Candidates are 13 crystals that contain tellurium. Want transverse speed of sound at 1.345 km/s, within 0.040 km/s. PET-MAD-S 1.6 in UPET, one at a time. The table lists the volume per atom for each candidate. These values come from earlier calculations.

| candidate | structure | volume per atom (Å³) |
|---|---|---|
| Zn8Te3Se2S3 | Pm | 23.6 |
| Be5TeS4 | I-4m2 | 15.9 |
| Cu4SiGeTe6 | Cm | 26.5 |
| GaCuTe2 | R3m | 27.6 |
| Li3TlTe3 | Pm-3m | 30.9 |
| Pb5Te4S | I4/mmm | 33.5 |
| Zn6Te5Se | Cm | 27.5 |
| Cd3HgTe2S2 | P3m1 | 30.2 |
| Li2HgPbTe4 | I-42m | 33.7 |
| Al2GaAu3Te6 | Cm | 30.7 |
| Zn3CdTeSe2S | Pmm2 | 24.7 |
| Mg2Cd2Te3Se | R3m | 32.7 |
| Cd2HgTe2Se | P3m1 | 33.3 |

We pick using a trend seen before in crystals that contain tellurium. Those with a larger volume per atom mostly have a lower transverse speed of sound. The trend is not assumed beyond crystals that contain tellurium. Zn6Te5Se first. Result: 2.095 km/s. Over target, so larger volume per atom next. Candidate Mg2Cd2Te3Se, volume per atom 32.7 Å³. Result: 1.677 km/s. The value is too high. With a larger volume per atom of 33.7 Å³, Li2HgPbTe4 is next and gives 1.211 km/s. Under target, so smaller volume per atom next. Candidate Cd2HgTe2Se, volume per atom 33.3 Å³. Result: 1.370 km/s. This is the crystal we were looking for. The search ends.